We look for the pressure that brings the volume per atom of CsLuBr2Cl2 (R3m) to 30.72 Å³ within 0.10 Å³, using PBEsol in GPAW. Only 0, 0.5, 1, 1.5 and 2 GPa are available as settings for the runs.

The first run, at 0.5 GPa, gives 31.76 Å³. The current result is too high. We use the fact that pressure lowers the volume per atom and choose 1.5 GPa as the next setting. This run gives 30.72 Å³. That is close enough to the target 30.72 Å³, and the search ends. It takes two runs in total.